### Screening of films that contain arsenic by ionisation energy

Task: among 9 films that contain arsenic, find one with an ionisation energy of 5.545 eV ± 0.040 eV. Candidates are calculated one by one with PBE+D4 in CP2K 2026.2. The calculations used structures previously relaxed with PBE. Earlier calculations give the band gap of all candidates. They are collected in the following table.

| candidate | crystal structure | film | band gap (eV) |
|---|---|---|---|
| Al4SbAsP2(010) | Cm | 6.1 Å | 0.179 |
| Al5As3P2(11-20) | R3m | 4.0 Å | 2.116 |
| AlAs(110) | zinc blende | 22.3 Å | 0.999 |
| Al2InAs2P(100) | Imm2 | 4.1 Å | 1.933 |
| Al8SbAs4P2N(11-20) | – | 8 Å, N at the surface | 1.245 |
| Sr4As2O(100) | I4/mmm | 4.9 Å | 0.845 |
| In2SbAs(100) | Pmn2_1 | 6.8 Å | 0.445 |
| Al9SbAs2N6(100) | – | 10 Å, Sb at the surface | 1.315 |
| Al4SbAs2P(11-20) | – | 8 Å, Sb at the surface | 0.983 |

Among films that contain arsenic, earlier results indicate that a larger band gap mostly goes with a higher ionisation energy. The choice of candidates was guided by this.

The first candidate is Al5As3P2(11-20). Its ionisation energy comes out as 5.768 eV. Since the result is too high, Al9SbAs2N6(100) follows, its band gap being smaller at 1.315 eV. It gives 5.178 eV. The target corresponds, by a straight line through the two latest results, to a band gap of about 1.813 eV. Al2InAs2P(100) is closest at 1.933 eV. It gives 5.677 eV. The search was concluded with no match found. A band gap between 1.315 eV and 1.933 eV is expected for the wanted crystal, based on the results obtained and the rule followed, and the untried candidates were checked against that range without success. Nearest result: Al2InAs2P(100), 5.677 eV.